A search among point defects in crystals that contain selenium for a chosen change in volume per atom

Of 13 point defects in crystals that contain selenium, the aim was to identify one with a change in volume per atom of -0.900 %, to within 0.100 %. The change in volume per atom was obtained with vdW-DF3-opt1 in Quantum ESPRESSO, candidate by candidate. Before the search, the distance to the site's neighbours of every candidate was available from earlier work, and these values were tabulated as follows.

```
candidate   crystal structure                      defect  mean distance to neighbours (Å)
PbSe                rock salt  Ru-doped, cell of 54 atoms                             2.58
BeSe              zinc blende                     12.5% I                             2.61
Ga2TeSe2               I4_1md  Sn-doped, cell of 40 atoms                             2.80
TiSe5                    Cmcm                      10% Bi                             2.93
TiSe2               CdI2 type  Mg-doped, cell of 27 atoms                             2.64
Bi2SeO2                I4/mmm  In-doped, cell of 25 atoms                             2.25
InSe                 P6_3/mmc  Na-doped, cell of 32 atoms                             3.06
ZnCd6Se3S4                R3m  As-doped, cell of 42 atoms                             2.58
MgCu2SiSe4             Pmn2_1  Ge-doped, cell of 32 atoms                             2.41
InCuSe2                 I-42d  Pt-doped, cell of 32 atoms                             2.47
MgSe                 wurtzite                     6.25% S                             2.47
SrCuSeF                P4/nmm   S-doped, cell of 32 atoms                             2.38
ZnHg3Se2S2               Pmm2  Br-doped, cell of 32 atoms                             2.89
```

Among point defects in crystals that contain selenium, earlier results had shown that a larger distance to the site's neighbours was mostly accompanied by a larger change in volume per atom. I used this to choose the next candidate.

1. For the first candidate, As-doped ZnCd6Se3S4, the calculation gave a change in volume per atom of 0.534 %.
2. The result was too high. A candidate with a smaller distance to the site's neighbours was therefore chosen, S-doped SrCuSeF at 2.38 Å, and it gave -0.856 %.

This crystal therefore matched the target of -0.900 %, and the search was complete after two runs.